We screen 14 crystals of space group Cm that contain oxygen for a density of 3.417 g/cm³, within 0.200 g/cm³, calculating one candidate after another with r2SCAN in VASP 6.6.1.

The table lists the known mean atomic mass of every candidate.

| candidate | mean atomic mass (u) |
|---|---|
| TiRuW2O8 | 54 |
| Mg2ZrHfTi2O10 | 36 |
| HfSnSO3 | 63 |
| Ca2Fe2BrClO4 | 37 |
| Mg2TiSiO6 | 22 |
| Al2SiGeO7 | 24 |
| Hf2Sn2S5O3 | 67 |
| MgZn6SnO8 | 41 |
| ZrHfN2O | 63 |
| MgZnGe2O4 | 37 |
| ZrTi2GeO8 | 32 |
| Ta3NbO10 | 57 |
| MgZnSi2O6 | 24 |
| HfTi3O8 | 38 |

For crystals of space group Cm that contain oxygen, earlier results show mean atomic masses and densities rising together in most cases, and the choice of candidates follows this. The first candidate is Ca2Fe2BrClO4, with a density of 3.654 g/cm³. The result is too high. Next is Mg2ZrHfTi2O10, whose mean atomic mass is lower (36 u), giving 4.826 g/cm³. Against the rule of thumb, Mg2ZrHfTi2O10 moved the result away from the target. The mean atomic mass is not all that counts, and the search goes on. Since the value exceeds the target, Mg2TiSiO6 follows, with a lower mean atomic mass (22 u) and a result of 3.392 g/cm³. This lies within tolerance, so this crystal is the one sought.